# Strain along [11-20] under uniaxial stress as a control parameter for the density of Li2ZrN2 (P-3m1)

This section determines which strain along [11-20] under uniaxial stress brings the density of Li2ZrN2 (P-3m1) to 4.404 g/cm³ within 0.004 g/cm³, using PBEsol in VASP. Calculations are available only at -1, 0, +1 and +2 %.

Beginning at 0 %, the calculation returns 4.428 g/cm³.

So far the value is too high. It is known that stretching a crystal usually lowers its density. The next run accordingly used +1 % and obtained 4.402 g/cm³. The result is close enough to 4.404 g/cm³ to lie within the tolerance, so the search stops here.